Among 12 crystals that contain germanium, one with a minimum direct gap of 4.34 eV is sought. The tolerance is 0.20 eV. Calculations run one by one with VASP and PBE.

For each candidate, the mean atomic mass is known in advance:

```
candidate       structure  mean atomic mass (u)
Ge2TeSe              R-3m                  88.0
Li8SiGeO8            Amm2                  15.8
Hf2GeSnO8            Immm                  56.4
SiGe2              Pmn2_1                  57.8
TiPtGe       half-Heusler                 105.2
TiGeO4               Pmmm                  30.7
Zr3GeO8              Amm2                  39.5
Sr2ZrGeO6           Fm-3m                  43.5
SiGeO4               P2/c                  27.5
Ge3Sn3N8               Cc                  49.0
TiGeO3               Amm2                  33.7
Zr3SiGe2O12            P2                  35.5
```

The choice of candidate follows a rule for crystals that contain germanium. In earlier results, a higher mean atomic mass mostly came with a smaller minimum direct gap.

First, Zr3GeO8 is calculated. It gives 2.57 eV. This is below the target. The next candidate should have a lower mean atomic mass. The choice is Li8SiGeO8 (15.8 u), which gives 4.47 eV. With this result the search is complete after two runs. This crystal is the answer.